Task: find the biaxial strain in the (001) plane at which the mean nearest-neighbour distance of TiAlCoCu (P4mm) reaches 2.5156 Å, within 0.0008 Å. Calculations use PET-OMat-S in UPET. Runs can only be made at the following settings: -0.8, 0, +0.8 and +1.6 %.

At +1.6 %, the first calculation yields 2.5318 Å. The result so far is too high, and stretching a crystal usually moves its atoms apart. On that basis the search continues with 0 %, which returns 2.5206 Å. Fitting a straight line to the last two results puts the target near -0.71 %. A run at -0.8 %, the nearest available setting, yields 2.5158 Å. The search ends here, since the result is close enough to the target. Total: three runs.